We want to find the share of Br replaced by I at which the density of GaCuBr4 (C2/m) comes to 5.15 g/cm³, to within 0.03 g/cm³, and use vdW-DF-cx calculations in SIESTA for this purpose. It is worth keeping in mind that the runs are limited to a fixed set of settings, namely 0, 25, 50, 75 and 100 %.

Our first run is at 0 %. It gives 5.06 g/cm³. Since the first run, made at the end of the range, gave a value that was too low, every setting that could raise it lies on the same side. We take 25 % next and find 5.16 g/cm³. This result is close enough to the target of 5.15 g/cm³, and the search stops after two runs.